This page tracks a search for the pressure that brings the lattice parameter a of Al2GaP2N (P3m1) to 3.54 Å within 0.01 Å, with each run done in UPET at the PET-OMAD-S+D3(BJ) level. The calculations can only be carried out at 0, 1.5, 3 and 4.5 GPa, so the answer has to come from among these settings.

The search begins at 0 GPa, where the value is 3.60 Å. Our current value is too high. Physics points the way here: pressure usually shortens the lattice parameters. Following that, we moved to 3 GPa and obtained 3.56 Å. The linear estimate from the last two runs is about 4.5 GPa. The closest setting we can use is 4.5 GPa, which yields 3.54 Å. That is close enough to the target of 3.54 Å, and no further runs are needed.